Which of 16 crystals of three elements has a maximum zone-centre phonon frequency without LO shift of 842 cm⁻¹, within 20 cm⁻¹? The maximum zone-centre phonon frequency without LO shift is calculated with LDA in Quantum ESPRESSO, one candidate at a time. Previous calculations provide the mean nearest-neighbour distance for each candidate, shown in the table.

```
candidate                  mean nearest-neighbour distance (Å)
ZrVN2 (R-3m)                                              2.12
CdPb2S3 (P-3m1)                                           2.80
TiGeC2 (P6_3mc)                                           1.98
ZnCd3S4 (P-43m)                                           2.38
KTaO3 (cubic perovskite)                                  2.14
NaLi2As (Heusler)                                         2.72
B2AsN (P-4m2)                                             1.76
Ti2VC3 (I4/mmm)                                           2.07
Li2CdPd (Heusler)                                         2.61
ZrNbO4 (P-4m2)                                            2.06
TiNiGe (half-Heusler)                                     2.40
CsTaO3 (cubic perovskite)                                 2.20
ZrCdO3 (R-3)                                              2.07
MgCN2 (R-3m)                                              1.46
Sr2CaF6 (P-3m1)                                           2.37
SrHF (half-Heusler)                                       2.46
```

In earlier results for crystals of three elements, mean nearest-neighbour distances and maximum zone-centre phonon frequencies without LO shift mostly move in opposite directions: a larger mean nearest-neighbour distance, a lower maximum zone-centre phonon frequency without LO shift. The selection follows this trend.

The first candidate is ZrVN2, with a maximum zone-centre phonon frequency without LO shift of 592 cm⁻¹. Below the target. Next is TiGeC2, whose mean nearest-neighbour distance is smaller at 1.98 Å, with a result of 767 cm⁻¹. The value falls short of the target, so the next candidate has a smaller mean nearest-neighbour distance. B2AsN, at 1.76 Å, gives 850 cm⁻¹. This is the crystal that was looked for. Total: three runs.